# Selecting among crystals of space group Pm that contain germanium by density

Among 14 crystals of space group Pm that contain germanium, one with a density of 9.112 g/cm³ is wanted, to within 0.300 g/cm³. The density is obtained for each candidate in turn with r2SCAN, using the unnamed plane-wave code. Known values of mean atomic mass for the candidates are as follows.

```
candidate      mean atomic mass (u)
Si4Ge3Pb4C5                    76.2
Nb3Ir3Si2GeSn                 110.3
SiGe3Sn2N8                     42.5
HfSiGe2O8                      40.0
Li4Cd2GeSnS8                   43.8
Ni3PdSi2Ge2                    60.5
CoPt3SiGe3                    111.3
Si4GeSnN8                      29.7
Ni3PtSiGe3                     77.1
NiPt3Si3Ge                    100.1
Pd3Pt3Si2Ge                   114.8
Co3PdSi3Ge                     55.0
PdRu3Si3Ge                     70.8
Si3Ge5                         55.9
```

Previous work on crystals of space group Pm that contain germanium shows that a higher mean atomic mass usually goes with a higher density. Within crystals of space group Pm that contain germanium, this serves as a guide when choosing which candidate to calculate.

Beginning with Co3PdSi3Ge, the result is 7.250 g/cm³. Too low, so the search moves to a higher mean atomic mass. PdRu3Si3Ge, at 70.8 u, yields 8.386 g/cm³. A linear estimate based on the last two results puts the required mean atomic mass at about 80.9 u. The nearest candidate left is Ni3PtSiGe3, with 77.1 u, and the calculation gives 9.305 g/cm³. Being within the tolerance, this crystal satisfies the search, and no further candidates are examined.